Finding the biaxial strain in the (001) plane that gives TiMo (Cmmm) a chosen density

Calculations with PBE in Quantum ESPRESSO seek the biaxial strain in the (001) plane at which the density of TiMo (Cmmm) equals 7.56 g/cm³, within 0.01 g/cm³. Runs can be made at -1, -0.5, 0, +0.5 and +1 % only.

The search starts at 0 %. This gives 7.49 g/cm³.

The result so far was too low. Since stretching a crystal usually lowers its density, the next run used -0.5 %. It gave 7.53 g/cm³.

A straight line through the last two runs reaches the target at about -0.87 %. The nearest available setting is -1 %. It gives 7.56 g/cm³.

With 7.56 g/cm³ at -1 %, the target is met. The search used three runs.